The question addressed here is at which thickness of a film with (001) faces the minimum direct gap of MgO (rock salt) reaches 3.57 eV, within 0.01 eV, and calculations with SIESTA at the PBE level are used to answer it. In practice this question can only be addressed at 4.2, 8.5, 12.7 and 17 Å, since these are the only settings at which runs are possible.

At 12.7 Å, the initial calculation yields 3.79 eV. Being too high, the value calls for a second run to find the direction, and at 17 Å this yields 3.83 eV. The last step went the wrong way, so the next run is made on the other side, at 8.5 Å, giving 3.72 eV. The last step went in the right direction but not far enough, so the next run is made further on, at 4.2 Å, giving 3.57 eV. This value is within the tolerance of the target, so no further runs were needed, and the search was complete after four runs.